**Value of biaxial strain in the (10-10) plane giving a required band gap for ZrGe2SnO6 (R3m)**

For ZrGe2SnO6 (R3m), the biaxial strain in the (10-10) plane is varied until the band gap is 2.068 eV within 0.004 eV. All runs use LDA in GPAW 26.7.0. Geometries come from a prior relaxation with PBEsol. Calculations can be run at -1, 0, +1 and +2 % only.

At 0 % the result is 2.058 eV. The result lies below the target, and a single run gives no direction. The run at +1 % gives 2.024 eV. The result moved away from the target, so -1 %, on the other side, is next: 2.067 eV. The result is within the tolerance, and the search stops.